Among 11 crystals of four elements, which one has a transverse speed of sound of 2.221 km/s, within 0.070 km/s? To answer this, we calculate the transverse speed of sound with PET-OMat-S in UPET 0.3.1, one candidate after another.

The table below gives the volume per atom of each candidate, taken from earlier calculations.

| candidate | volume per atom (Å³) |
|---|---|
| ZrHfTiN3 (C2/m) | 11.2 |
| Zn5HgSe2S4 (P3m1) | 22.4 |
| CrAlCdS4 (Imma) | 19.7 |
| YSc2InN4 (P2/m) | 12.7 |
| RbKCu2F6 (Fm-3m) | 13.9 |
| HfTi2Ni2Si3 (Pm) | 14.7 |
| Pd3Pt2IrSi3 (Pm) | 14.7 |
| GaIn5As2P4 (P1) | 26.4 |
| MnFeNi5Pd (Pmm2) | 11.8 |
| Hg4TeSeS2 (P3m1) | 30.4 |
| Mg4CdSe3S2 (I-4m2) | 25.9 |

Among crystals of four elements, a larger volume per atom mostly goes with a lower transverse speed of sound. We use this to guide the search. We begin with Zn5HgSe2S4. The result is 2.337 km/s. The result lies above the target. We therefore turn to a crystal with a larger volume per atom: Mg4CdSe3S2, at 25.9 Å³. Its value is 2.268 km/s. The result matches the target of 2.221 km/s. This crystal is the one sought.